### Matching a wanted minimum direct gap within films with (100) faces

One candidate at a time, LDA calculations in GPAW give the minimum direct gap of 14 films with (100) faces, until one reaches 0.40 eV within 0.06 eV.

Previous calculations supply the following values of mean nearest-neighbour distance:

```
candidate        crystal structure    film  mean nearest-neighbour distance (Å)
GaAlP2(100)                 Pmn2_1   7.7 Å                               2.3155
Li2Bi2Se3S(100)               Imm2   5.6 Å                               2.5825
Al3As2P(100)                 I-4m2   3.9 Å                               2.3340
AlIn2SbAs2(100)               Imm2   4.3 Å                               2.5146
GaTlSe2(100)                I4/mcm  15.6 Å                               2.6065
KAuCl4(100)                 I4/mcm   3.5 Å                               2.4097
In3SbAsP(100)                 Imm2   8.6 Å                               2.5834
BaCuTeF(100)                P4/nmm   4.3 Å                               2.5227
Ga3Sb2As(100)                I-4m2   4.2 Å                               2.4907
HfSnO4(100)                   Cmmm  13.4 Å                               2.0045
Si2GeC(100)                 Pmn2_1  10.1 Å                               1.9816
HfGeO4(100)                   Cmmm   6.5 Å                               1.8741
HfO2(100)                 P4_2/nmc   5.3 Å                               2.0718
BeGaAgS3(100)                  P-1  14.6 Å                               2.1678
```

Earlier results for films with (100) faces show that those with a larger mean nearest-neighbour distance mostly have a smaller minimum direct gap. This guides the choice among the candidates.

Starting with Li2Bi2Se3S(100), we obtain a minimum direct gap of 0.89 eV.

The result is above the target. We turn to GaTlSe2(100), whose mean nearest-neighbour distance is larger at 2.6065 Å, and obtain 0.37 eV.

This crystal is therefore the one sought, and the search ends after two runs.